For 10 crystals that contain germanium, the minimum direct gap is calculated with r2SCAN in VASP, candidate by candidate, until one reaches 1.029 eV within 0.200 eV. Earlier calculations give the formation energy of each candidate, listed below.

| candidate | formation energy (eV/atom) |
|---|---|
| HfSiGe2O8 (Pmmm) | −2.475 |
| Ga4GeO8 (C2/m) | −2.051 |
| Si2Ge2Sn (Cm) | 0.074 |
| SrGeTeO6 (P312) | −2.033 |
| ZrTiGe2O6 (I4mm) | −2.389 |
| TiGeO4 (Pnc2) | −2.583 |
| BeGeN2 (I-42d) | −0.798 |
| GeO2 (I-42d) | −1.769 |
| Si11Ge (P3m1) | 0.017 |
| TiGeO4 (P6_3mc) | −2.485 |

Earlier results for crystals that contain germanium show that those with a higher formation energy mostly have a smaller minimum direct gap. The search uses this to choose the next candidate.

The first candidate is GeO2, with a minimum direct gap of 4.694 eV. Too high. The next candidate, Si2Ge2Sn, has a higher formation energy of 0.074 eV/atom and gives 0.754 eV. From the last two results, a linear estimate puts the target at about −0.055 eV/atom in formation energy. Among those left, Si11Ge is nearest at 0.017 eV/atom, and its result is 1.247 eV. Result of the search: no match. Over three runs, the computed values together with the search rule have placed the expected formation energy between 0.017 eV/atom and 0.074 eV/atom, and no untried candidate is in that range. The closest value obtained is 1.247 eV for Si11Ge.